# On the share of Al replaced by Ga at which Al2O3 (R-3c) attains a prescribed linear thermal expansion coefficient at 300 K

For Al2O3 (R-3c), the aim is a linear thermal expansion coefficient at 300 K of 5.54 ×10⁻⁶/K, within 0.06 ×10⁻⁶/K, and the quantity to be varied is the share of Al replaced by Ga. The calculations were carried out at the r2SCAN level in VASP 6.6.1. Calculations are, however, available only at 0, 25, 50, 75 and 100 %, so the answer must be drawn from these settings alone.

The calculation at 75 % returns 6.11 ×10⁻⁶/K. The value exceeds the target. Since one run alone does not reveal the direction of change, a further calculation is performed at 25 %, yielding 5.51 ×10⁻⁶/K. This agrees with the target of 5.54 ×10⁻⁶/K to within the tolerance, and the search ends after two runs. The runs, interpolated, suggest that 5.54 ×10⁻⁶/K itself corresponds to approximately 27.5 %.